Using HSE06@PBE in GPAW, we will calculate the band gap of 12 crystals of space group C2/m one by one until we find one at 5.3 eV, allowing a deviation of 0.2 eV. As a preparation step, all crystal structures were relaxed with r2SCAN.

Before starting, here is the mean atomic mass of each candidate, which is already known.

| candidate | mean atomic mass (u) |
|---|---|
| Lu2Si2O7 | 47 |
| Pb5SeS4 | 124 |
| KAu3S2 | 116 |
| Si3GeO8 | 24 |
| SrTl2PbI6 | 146 |
| In2O3 | 56 |
| LaTaPb2O6 | 83 |
| MgZnSiO4 | 26 |
| Mg3Zn2Pb3S8 | 68 |
| InAlN2 | 42 |
| Mg4HfSiO8 | 31 |
| Si6GeSnO16 | 26 |

Earlier results for crystals of space group C2/m show that those with a higher mean atomic mass mostly have a smaller band gap. We can use this to guide the choice.

1. We begin with Pb5SeS4. Its calculated band gap is 0.8 eV.
2. That falls short, so the next candidate is Si6GeSnO16, with a lower mean atomic mass of 26 u. Its result is 5.7 eV.
3. A straight line through the last two results puts the target at a mean atomic mass of about 34 u. Among the crystals left, Mg4HfSiO8 comes nearest (31 u), and it gives 5.2 eV.

This is the crystal we were looking for, so the search is finished.